The task is to find the share of Se replaced by S at which W3TeSe5 (single layer) has a lattice parameter a of 3.228 Å, to within 0.005 Å. The calculations use LDA in VASP 6.6.1. Only the following settings are available for runs: 0, 40, 60, 80 and 100 %.

The run at 80 % comes first and gives 3.207 Å. We are below the target and do not yet know in which direction the value rises, so a second run is made at 60 %. It yields 3.227 Å. This result is close enough to the target of 3.228 Å, and we stop here after two runs.